The biaxial strain in the (0001) plane required for a target density in AlN (wurtzite)

The aim was to find the biaxial strain in the (0001) plane for which the density of AlN (wurtzite) equals 3.17 g/cm³ within 0.01 g/cm³. All runs used PBE in VASP. Calculations are available only at the following settings: -0.75, 0, +0.75 and +1.5 %.

An initial calculation at 0 % yields 3.20 g/cm³.

It is known that stretching a crystal usually lowers its density. As the value so far was too high, the search moved to +0.75 %, where the result was 3.17 g/cm³. This agrees with the target of 3.17 g/cm³ within the tolerance, and the search ends after two runs.